**Selecting from crystals that contain yttrium by longitudinal speed of sound**

We have 13 crystals that contain yttrium and want one with a longitudinal speed of sound of 6.81 km/s, allowing 0.20 km/s. Calculations with PBEsol in VASP 6.6.1 are made for one candidate at a time.

We start from values of mean nearest-neighbour distance that were already calculated for every candidate:

```
candidate,structure,mean nearest-neighbour distance (Å)
KYSe2,R-3m,2.960
YScIn2N4,Cm,2.283
KYS2,R-3m,2.841
RbYTe2,R-3m,3.204
YTaSiGeO8,I-4m2,1.774
Y3Mg2Zn,P-3m1,3.150
RbYS2,R-3m,2.877
YSc2Al3N6,C2/m,2.049
Y2C3N6,C2/m,1.426
Y2ScAlN4,C2/m,2.241
YGaCu2O4,P-3m1,1.901
YGaIn2O6,P-6m2,2.079
YPtAs,half-Heusler,2.744
```

A useful guide comes from earlier results for crystals that contain yttrium. Those with a larger mean nearest-neighbour distance mostly have a lower longitudinal speed of sound, so we pick candidates with this in mind.

The first candidate is YSc2Al3N6, and its longitudinal speed of sound comes out as 9.37 km/s.

Since we are above the target, we choose a crystal with a larger mean nearest-neighbour distance. RbYS2, at 2.877 Å, gives 4.76 km/s.

We fall short of the target, so the next candidate is Y2ScAlN4, with a smaller mean nearest-neighbour distance of 2.241 Å. Its result is 8.06 km/s.

A straight line through the last two results puts the target at a mean nearest-neighbour distance of about 2.482 Å. Among the crystals left, YScIn2N4 comes nearest, with 2.283 Å, and it gives 6.82 km/s.

This crystal meets the requirement, which completes the search.